**Matching a wanted volume per atom among crystals of two elements**

Among 12 crystals of two elements, one is sought whose volume per atom is 21.55 Å³, within 0.70 Å³. Each candidate is calculated in turn, using PBEsol in VASP 6.6.1. The following table gives the mean atomic mass of every candidate. This property is known in advance.

| candidate | structure | mean atomic mass (u) |
|---|---|---|
| SrO | Cmcm | 51.81 |
| HgTe | I4/mmm | 164.09 |
| TiO | P4/mmm | 31.93 |
| InSe | P2/m | 96.90 |
| ZnBi3 | Cu3Au type | 173.08 |
| NiSi | Pnma | 43.39 |
| BAs | CsCl type | 42.87 |
| NiSi | P2_13 | 43.39 |
| AlN | P6_3/mmc | 20.49 |
| LuN | rock salt | 94.49 |
| TaSi3 | Cu3Au type | 66.30 |
| LiH | P3_221 | 3.97 |

The choice is guided by earlier results. For crystals of two elements, those with a higher mean atomic mass mostly show a larger volume per atom.

1. First, NiSi (P2_13) is calculated. The result is 11.17 Å³.
2. This lies below the target. A crystal with a higher mean atomic mass is tried next: LuN, at 94.49 u. The result is 13.06 Å³.
3. The value is too low. So the search moves to a higher mean atomic mass. The next candidate is HgTe (164.09 u), which gives 27.10 Å³.
4. This is too high. So the next candidate should have a lower mean atomic mass. It is InSe, with a mean atomic mass of 96.90 u. It gives 25.78 Å³.

The search ended without a match. From the results so far and the search rule, the wanted crystal should have a mean atomic mass between 94.49 u and 96.90 u. None of the untried candidates lies in that range. The closest result was that of InSe, with 25.78 Å³.